# Screening films with (11-20) faces by electron affinity

Which of 14 films with (11-20) faces has an electron affinity of 4.128 eV, within 0.100 eV? Electron affinity is calculated one candidate at a time with HSE06@PBE in GPAW. Relaxation of the structures was done earlier, with PBE.

Each candidate already has a calculated band gap, listed below.

```
candidate        crystal structure             film  band gap (eV)
MgZnTe2(11-20)                P3m1            6.7 Å          3.075
KBiS2(11-20)                  R-3m            6.2 Å          1.440
BiSb(11-20)                    R3m            9.0 Å          0.278
ZnS(11-20)                wurtzite            3.8 Å          4.234
Si5Sn(11-20)                  P3m1  8.0 Å, H-capped          1.796
MgBeO2(11-20)                 P3m1            7.6 Å          5.004
MgPbSeS(11-20)                 R3m            4.0 Å          3.287
Cd2SeS(11-20)                  R3m            6.4 Å          2.375
InGaZnO4(11-20)                R3m            8.4 Å          2.925
Al2AsP(11-20)                 P3m1            6.0 Å          1.792
MgZnSeS(11-20)                P3m1            8.1 Å          3.558
NaBiTe2(11-20)                R-3m            4.5 Å          2.168
CdS(11-20)                wurtzite            4.2 Å          3.232
K2NaCl3(11-20)               P-3m1            8.6 Å          5.634
```

For films with (11-20) faces, earlier results link a larger band gap mostly to a smaller electron affinity, which guides the next choice.

The first candidate, ZnS(11-20), gives 2.956 eV. The result is too low, so NaBiTe2(11-20) follows, its band gap smaller at 2.168 eV. Result 3.065 eV. That is too low, so the next candidate has a smaller band gap: BiSb(11-20), with 0.278 eV. It gives 4.197 eV. This is the crystal sought, found after three runs.